# A search over strain along [0001] under uniaxial stress for the wanted volume per atom of Al2O3 (R-3c)

Here is the question. At which strain along [0001] under uniaxial stress does the volume per atom of Al2O3 (R-3c) reach 8.73 Å³, within 0.01 Å³? We answer it with PET-OMat-S calculations in UPET 0.3.1. Nothing between the listed points is computed. The available settings are -3, -2, -1 and 0 %.

At 0 %, the first run gives 8.75 Å³.

Right now we are too high. From physics, stretching a crystal usually gives it more volume. So the next run should use −1 %. That run gives 8.70 Å³.

The target 8.73 Å³ is between two neighbouring settings, −1 % and 0 %. Each result is outside the tolerance. The closer of the two is 0 %, which gives 8.75 Å³. If we connect the two results with a straight line, it reaches the target at about −0.4 %.